# Searching crystals with the rock-salt structure for a wanted Debye temperature

Which of 12 crystals with the rock-salt structure has a Debye temperature of 907.03 K, within 20.00 K? To find out, we calculate the Debye temperature with revTPSS in VASP, one candidate at a time.

Here are the candidates with their mean atomic mass, which is known in advance.

| candidate | mean atomic mass (u) |
|---|---|
| ScBi | 127 |
| InN | 64 |
| PbSe | 143 |
| ScN | 29 |
| CsF | 76 |
| ScSb | 83 |
| HfN | 96 |
| ZrN | 53 |
| PbTe | 167 |
| PbS | 120 |
| RbF | 52 |
| InAs | 95 |

Among crystals with the rock-salt structure, earlier results show that the Debye temperature is mostly lower when the mean atomic mass is higher. This guided which candidate we tried.

The calculation for ScBi, the first candidate, gives 227.34 K.

The result is below the target. Following the rule of thumb, we turn to a lower mean atomic mass and try ScN (29 u), which gives 906.56 K.

The calculation for ScN gives 906.56 K, which meets the target. We needed two runs in all.